Objective: the pressure at which MgZn5S6 (Cm) has a mean nearest-neighbour distance of 2.305 Å, to within 0.004 Å. Method: PBE as implemented in the unnamed plane-wave code. Calculations are available only at the following settings: 0, 2, 4, 6 and 8 GPa.

The first run, at 0 GPa, gives 2.363 Å. The current value is too high. Since pressure usually brings the atoms closer together, the next run uses 4 GPa and gives 2.322 Å. A straight line through the last two runs reaches the target at about 5.7 GPa. The nearest available setting, 6 GPa, gives 2.305 Å. This lies within the tolerance, and the search ends.